## Density of La (P6_3/mmc) as a function of strain along [0001] under uniaxial stress

For La (P6_3/mmc), the density depends on the strain along [0001] under uniaxial stress. This search finds the strain along [0001] under uniaxial stress that gives a density of 6.153 g/cm³, within 0.006 g/cm³. The calculations are done with MACE-MPA-0 in MACE. Only the settings 0, +1, +2 and +3 % are available for runs.

A first calculation is made at 0 %. It returns 6.232 g/cm³.

The current value is too high. It is known that stretching a crystal usually lowers its density. The search therefore moves to +2 %, which gives 6.156 g/cm³. The result matches the target of 6.153 g/cm³ within the tolerance. No further runs are needed.